Among 13 crystals that contain nitrogen, the aim is one with a density of 4.170 g/cm³, give or take 0.400 g/cm³. The density is calculated with optPBE-vdW in VASP 6.6.1 for one candidate after another. Each candidate comes with a known mean atomic mass, shown in the following table.

\begin{tabular}{lr}
\hline
candidate & mean atomic mass (u) \\
\hline
ScAlN2 (Cmmm) & 25.0 \\
TiVN2 (R-3m) & 31.7 \\
H9C14NO (P2\_1/c) & 8.3 \\
La2AsN (P4/nmm) & 91.7 \\
CdCN2 (R-3m) & 38.1 \\
Zn2GaPN4 (I-4) & 35.9 \\
Ta3NbN2 (P3m1) & 110.6 \\
C4S3N5 (P-1) & 17.9 \\
TiMoN2 (R-3m) & 43.0 \\
ZrTiW2N2 (Amm2) & 89.1 \\
AlB2N3 (P3m1) & 15.1 \\
B2AsN (P-4m2) & 27.6 \\
CdGeN2 (R-3m) & 53.3 \\
\hline
\end{tabular}

Earlier results for crystals that contain nitrogen show that those with a higher mean atomic mass mostly have a higher density as well, which helps guide the choice.

1. Starting with TiMoN2, the calculation gives 7.164 g/cm³.
2. Since the value is above the target, C4S3N5 follows, its mean atomic mass of 17.9 u being lower. It returns 2.081 g/cm³.
3. A straight line through the last two results puts the target at a mean atomic mass of about 28.2 u. Of the candidates left, B2AsN comes nearest (27.6 u), and it gives 4.676 g/cm³.
4. By a linear estimate from the last two results, the target lies near a mean atomic mass of 25.7 u. The closest remaining candidate is ScAlN2, at 25.0 u, which yields 3.162 g/cm³.

In the end, no crystal turned up. Between 25.0 u and 27.6 u is where the mean atomic mass of the sought crystal ought to fall, according to both the rule behind the search and the values obtained so far, but every candidate not yet tried lies outside that band. The best near miss was B2AsN, at 4.676 g/cm³.